Finding the isotropic strain that gives Au (fcc) the pressure I want

To find the isotropic strain at which Au (fcc) has a pressure of 12.6 GPa (within 1.0 GPa), I ran a series of PBEsol calculations with the unnamed code. The choice is restricted to -3, -2.5, -2, -1.5, -1, -0.5, +0.5, +1, +1.5, +2, +2.5 and +3 %, since those are the only settings at which runs can be made.

A first calculation at +0.5 % comes out at -2.5 GPa.
The value so far is too low, and since compressing the lattice raises the pressure, the next setting to try is -2 %, which gives 12.6 GPa.
The result is within the tolerance, which ends the search after two runs.